We now use UPET and PET-OMat-S to find out at what pressure the change in volume per atom of Al2SbAs (P-4m2) comes to -1.54 %, allowing a tolerance of 0.20 %. Each calculation has to use one of the settings listed here: 1, 2, 3 and 4 GPa.

The first run, at 4 GPa, gives -5.90 %. Our first run sat at one end of the range of settings, and the value it gave was too low. The only way forward is towards the other end, so we try 2 GPa next and obtain -3.19 %. Fitting a straight line to the last two runs puts the target at about 0.8 GPa. Running at the nearest available setting, 1 GPa, we obtain -1.66 %. This is within the tolerance, so the search ends here.